A mean nearest-neighbour distance of 2.166 Å, to within 0.020 Å, is the aim of a search among 8 crystals that contain molybdenum. Candidates are calculated one at a time with optB88-vdW in VASP 6.6.1. Known values of the mean atomic mass are given for all candidates in the following table.

```
candidate         mean atomic mass (u)
VAlMo (I4mm)                      58.0
MoSnSeS3 (P3m1)                   65.0
NbMo3 (Cmmm)                      95.2
RuMo (Pmma)                       98.5
TiMoN2 (P312)                     43.0
WMoN2 (P6_3/mmc)                  77.0
CrAlMo (I4mm)                     58.3
MoS2 (P6_3/mmc)                   53.4
```

The choice is guided by earlier results for crystals that contain molybdenum, in which those with a higher mean atomic mass mostly have a larger mean nearest-neighbour distance.

As the first candidate, NbMo3 is calculated, and its mean nearest-neighbour distance comes out as 2.731 Å.

This is too high, so a crystal with a lower mean atomic mass is taken next: TiMoN2, with 43.0 u. It gives 2.152 Å.

With this result, the search is concluded. This crystal meets the target.